Search over pressure for a wanted lattice parameter c in ZnSnO3 (R32)

Goal: the pressure at which ZnSnO3 (R32) has a lattice parameter c of 14.058 Å, within 0.010 Å. Calculations with LDA+U in the unnamed code. Choice of setting is restricted to 0, 2.5, 5 and 7.5 GPa.

First run at 7.5 GPa: 13.831 Å. The value is too low. Since pressure usually shortens the lattice parameters, the next setting is 2.5 GPa, which gives 13.983 Å.

A straight line through the last two runs reaches the target near 0.0 GPa. The nearest available setting is 0 GPa, which gives 14.063 Å. That meets the target of 14.058 Å within tolerance after three runs. Search complete.

Each run made so far appears below, in the order it was made.

| pressure (GPa) | c (Å) |
|---|---|
| 7.5 | 13.831 |
| 2.5 | 13.983 |
| 0 | 14.063 |